Among 10 crystals of space group Cm, a crystal with a shear modulus of 16 GPa, within 2 GPa, is sought. Each candidate is calculated in turn with SevenNet-l3i5 using SevenNet.

For each candidate, the volume per atom from previous calculations is given in the table below.

```
candidate,volume per atom (Å³)
Al6Sb3AsP2,25.84
AlIn4Sb5,35.20
Zr2HfTiN4,11.56
LuZrAu3Pt,19.47
Al3SbAs2,26.06
Ta2Nb4Se15,27.27
ZrHf3Si8,16.52
Ga7SbAs2P4,22.70
Mg3HgTeS3,26.48
Rb3KTa4O12,17.05
```

Earlier results for crystals of space group Cm show that a larger volume per atom mostly comes with a lower shear modulus. This trend guides the choice of candidates. For Al6Sb3AsP2, the first candidate, the shear modulus comes out as 26 GPa. Too high. Moving to a larger volume per atom, the next candidate is Ta2Nb4Se15 (27.27 Å³), with a result of 17 GPa. The result agrees with the target of 16 GPa within the tolerance. The search ends with this crystal.